A crystal is sought among 14 crystals that contain molybdenum whose longitudinal speed of sound lies within 0.1 km/s of 6.8 km/s. The candidates are calculated in turn with PBE, run in VASP 6.6.1. For each candidate, the table lists the mean nearest-neighbour distance obtained in earlier calculations.

```
candidate	structure	mean nearest-neighbour distance (Å)
TaMoC2	P4/mmm	2.213
NbMo	Cmmm	2.780
Cr3Mo	Fm-3m	2.543
TiNbMo2	C2/m	2.724
AlMo	Cmmm	2.702
WMoC	P2_1/c	2.109
MoSiAs	P4/nmm	2.571
TaWMoN3	R3	2.201
WMoSiN	Pmm2	2.277
NbW2Mo3	Cmm2	2.738
Ta3MoC4	Pm-3m	2.227
Zn3Mo	Cu3Au type	2.735
WMo	CsCl type	2.748
TaMo	CsCl type	2.797
```

For crystals that contain molybdenum, earlier results suggest that a larger mean nearest-neighbour distance usually comes with a lower longitudinal speed of sound, so the choice follows that trend.

1. For TaMoC2, chosen first, the result is 7.1 km/s.
2. A candidate with a larger mean nearest-neighbour distance should bring the value down. The next one is WMoSiN, whose mean nearest-neighbour distance is 2.277 Å, and it gives 6.1 km/s.
3. Joining the last two results by a straight line gives a mean nearest-neighbour distance of about 2.232 Å for the target. Among those left, Ta3MoC4 is closest, at 2.227 Å, and it gives 6.9 km/s.

This crystal is the one sought, and the search ends.